Which of 12 crystals that contain rubidium reaches a minimum direct gap of 7.60 eV within 0.20 eV? We answer this by calculating each candidate in turn with HSE06 in the unnamed code. We take the crystal structures as relaxed with PBE and do not relax them again.

The known mean atomic mass of all candidates appears in the table below.

```
candidate     structure  mean atomic mass (u)
RbBiO2             C2/c                 81.61
RbTaO3             Amm2                 62.88
Rb2Cd2I3Cl3       P-4m2                 88.28
Rb2NiTe2           Immm                 96.97
Rb3Na2Br5        I4/mmm                 70.19
RbF           rock salt                 52.23
Rb2SnF6           P-3m1                 44.85
Cs3RbPt2Cl12      P-4m2                 72.21
RbAu          CsCl type                141.22
Cs2RbPb3I9        P-3m1                141.00
RbKCd2O3           R-3m                 56.77
Rb2SiF6           Fm-3m                 34.78
```

Earlier work on crystals that contain rubidium shows the minimum direct gap mostly falling as the mean atomic mass rises, so candidates with a higher mean atomic mass are expected to have a smaller minimum direct gap. For Rb2NiTe2, the first candidate, we obtain a minimum direct gap of 2.22 eV. Too low. The next candidate, Rb2SiF6, has a lower mean atomic mass (34.78 u) and yields 9.13 eV. A linear estimate from the last two results suggests a mean atomic mass of about 48.55 u. Among those left, RbF is nearest, at 52.23 u. Its result is 7.50 eV. RbF meets the target with 7.50 eV, after three runs.